This search looks for the biaxial strain in its plane that gives WMoS4 (single layer) a mean nearest-neighbour distance of 2.407 Å, with a tolerance of 0.001 Å. All runs use PET-OMat-S in UPET. The available settings are limited to -2, -1, 0, +1 and +2 %.

The first run, at 0 %, gives 2.414 Å. It is known that stretching a crystal usually moves its atoms apart. The value so far being too high, -2 % was chosen next and gave 2.402 Å. By a straight line through the two latest values, the target lies at about -1.2 %. At -1 %, the nearest setting, the result is 2.407 Å. This is within the tolerance. The search ends after three runs.